This section locates, by PET-OMat-S+D3(BJ) calculations in UPET 0.3.1, the share of Te replaced by Se for which the maximum zone-centre vibration frequency of Te (P3_121) equals 169 cm⁻¹ within 4 cm⁻¹. Calculations are available only at 0, 33.3, 50, 91.7 and 100 %.

We begin at 100 %, which gives 225 cm⁻¹. Because the first run, at the end of the range, produced a value above the target, the search continued on the only side left. The run at 91.7 % gave 221 cm⁻¹.

Since the last step approached the target without reaching it, we go further, to 50 %, and obtain 183 cm⁻¹. The linear estimate from the last two runs places the target near 34.6 %. We run at 33.3 %, the closest available setting, and obtain 166 cm⁻¹. With this, the search for 169 cm⁻¹ is complete after four runs.